For CaMgSi2O6 (C2/c), the biaxial strain in the (001) plane is varied until the calculated density equals 3.14 g/cm³ within 0.01 g/cm³. All runs use MACE-MPA-0+D3(BJ) in MACE 0.3.16. Calculations are available only at the settings -2, -1, 0, +1 and +2 %.

At 0 %, the first calculation yields 3.24 g/cm³. It is established that stretching a crystal usually lowers its density. Since the value so far is too high, the search moved to +1 %, where the calculation gave 3.19 g/cm³.

A straight line fitted to the previous two runs crosses the target at about +2.0 %. The next calculation uses the closest available setting, +2 %, and yields 3.14 g/cm³. This is close enough to the target of 3.14 g/cm³, and the search stops.